**Finding the biaxial strain in the (0001) plane that gives Ga2S3 (R-3c) a chosen mean nearest-neighbour distance**

At which biaxial strain in the (0001) plane does the mean nearest-neighbour distance of Ga2S3 (R-3c) come to 2.4304 Å, within 0.0030 Å? We determine this with PBE in VASP. Calculations are possible at 0, +1.2, +2.4 and +3.6 % and at no intermediate or further settings.

The search begins at 0 %, where the result is 2.4136 Å.

The value so far is too low. Since stretching a crystal usually moves its atoms apart, the next run moves to +2.4 %, which gives 2.4513 Å.

A straight line through the two latest results crosses the target near +1.1 %. We therefore calculate at +1.2 %, the nearest setting, and get 2.4317 Å.

The result meets the target within the tolerance, and the search stops after three runs.